The question was what pressure brings the lattice parameter b of Al2Co4Si3Ge (Cm) to 3.9298 Å, give or take 0.0060 Å. I searched for the answer with optPBE-vdW in VASP. The settings available to me are 0, 5, 10 and 15 GPa, and nothing in between.

I began with 0 GPa, which gave 3.9733 Å. The last result was too high, and since pressure usually shortens the lattice parameters, 10 GPa was the sensible next setting. That run gave 3.8914 Å. A straight line through the last two runs reaches the target at about 5.3 GPa. The nearest setting I could use was 5 GPa, and it gave 3.9289 Å. This is close enough to 3.9298 Å, and the search ended with that run.